# A search for bulk modulus among crystals of space group Cm that contain sulfur

Which of 11 crystals of space group Cm that contain sulfur has a bulk modulus of 53.8 GPa, within 1.0 GPa? The bulk modulus is calculated with SevenNet-0 in SevenNet, one candidate at a time. For every candidate, earlier calculations provide the volume per atom, listed below.

| candidate | volume per atom (Å³) |
|---|---|
| AlGaIn2S6 | 21.922 |
| Sn4Te3SeS4 | 28.386 |
| NaYSeS | 24.594 |
| Sn4Se3S5 | 25.863 |
| Na3Y3Se5S | 25.608 |
| Al2Se2S | 24.656 |
| MgZn2CdS4 | 22.378 |
| Cd3Hg3Se2S4 | 27.901 |
| MgCd4Se2S3 | 21.526 |
| MgCd4HgSe3S3 | 27.707 |
| Zn5CdSe3S3 | 22.863 |

In earlier results for crystals of space group Cm that contain sulfur, a lower bulk modulus mostly came with a larger volume per atom, so the volume per atom serves as a guide. First up is Al2Se2S, which gives 26.8 GPa. The result is below the target. Moving to a smaller volume per atom, we try AlGaIn2S6 (21.922 Å³), which gives 54.4 GPa. This crystal fits the target, and the search ends here.